**Finding a target maximum zone-centre phonon frequency without LO shift among crystals that contain zirconium**

Among 9 crystals that contain zirconium, we look for one whose maximum zone-centre phonon frequency without LO shift is 133 cm⁻¹, to within 30 cm⁻¹. Each candidate is calculated separately with PBE, using SIESTA. Earlier calculations provide the volume per atom of every candidate, which we collect here.

| candidate | volume per atom (Å³) |
|---|---|
| ZrHfN2 (P4/mmm) | 12.006 |
| Mg2ZrSnO6 (Fm-3m) | 13.619 |
| LiZr (CsCl type) | 19.036 |
| ZrAl2Cu (P4/nmm) | 16.828 |
| ZrTiSn2O6 (P4mm) | 14.208 |
| ZrTa (P-3m1) | 20.656 |
| LaZrHf2 (Pmm2) | 25.533 |
| ZrCo2Si6 (I4/mmm) | 15.011 |
| ZrCrMo2 (P2/m) | 16.169 |

To choose among the candidates, we use a trend seen in earlier results for crystals that contain zirconium: those with a larger volume per atom mostly show a lower maximum zone-centre phonon frequency without LO shift.

For ZrCrMo2, the first crystal we calculate, the maximum zone-centre phonon frequency without LO shift is 253 cm⁻¹. We are above the target, and a crystal with a larger volume per atom comes next: LiZr, at 19.036 Å³. Its result is 422 cm⁻¹. This result for LiZr lies further from the target, which the rule of thumb did not predict. So the volume per atom is only part of the picture, and we carry on. We are above the target, and a crystal with a larger volume per atom comes next: LaZrHf2, at 25.533 Å³. Its result is 150 cm⁻¹. This crystal is the one we were looking for, so the search ends here.